Using SevenNet-l3i5 in SevenNet, the density of Mn3IrN (Pm-3m) is calculated at several values of the share of Ir replaced by Ag until it comes to 9.4 g/cm³, within 0.2 g/cm³. Only the following settings can be run: 0, 33.3, 66.7 and 100 %.

A first calculation at 66.7 % gives 8.6 g/cm³.

This is too low, and one run does not show which way to go, so a second run is made at 33.3 %. It gives 9.4 g/cm³.

With this, the target 9.4 g/cm³ is met within the tolerance. The search is complete.